The biaxial strain in the (010) plane is sought at which LaNbPb2O6 (C2/m) has a volume per atom of 16.048 Å³, within 0.020 Å³, using calculations with MACE-MPA-0 in MACE 0.3.16. Calculations are available only at -0.5, 0, +0.5 and +1 %.

At +0.5 %, the first run yields 16.008 Å³. It is known that stretching a crystal usually gives it more volume. As the current value is too low, the next run uses +1 % and gives 16.107 Å³. The search ends without a match. The settings +0.5 % and +1 % are neighbours whose results bracket the target of 16.048 Å³, though both miss the tolerance. The closest result is that of +0.5 %, at 16.008 Å³, and a linear estimate puts the target at about +0.70 %.